Using rev-vdW-DF2 in CP2K, we searched for the share of S replaced by Te giving a density of 6.6 g/cm³ for WMo3Se3S5 (Pm), to within 0.1 g/cm³. Runs were possible only at 0, 20, 60, 80 and 100 %.

The first run, at 60 %, gave 7.2 g/cm³.

Too high, with no direction known from one run: the next run was at 20 % and gave 6.6 g/cm³. The value was within the tolerance, which ended the search.